The question is at which share of Cu replaced by Ag the formation energy of Y2ScCu3O6 (C2/m) reaches −2.36 eV/atom, within 0.01 eV/atom. I answer it with PBEsol calculations in the unnamed plane-wave code. The settings open to me are 0, 33.3, 66.7 and 100 %. Nothing in between can be run.

The first run, at 100 %, gives −2.30 eV/atom.

The first run was at the end of the setting range, and its value was too high. With only one direction left, I moved to 66.7 %, which gave −2.32 eV/atom.

From the last two runs, a linear estimate points to about 0 %, so I chose 0 % as the nearest available setting. It gives −2.40 eV/atom.

A linear estimate from the last two points puts the target near 33 %. I ran the closest setting, 33.3 %, and got −2.36 eV/atom.

That meets the target within tolerance. I ended the search after four runs.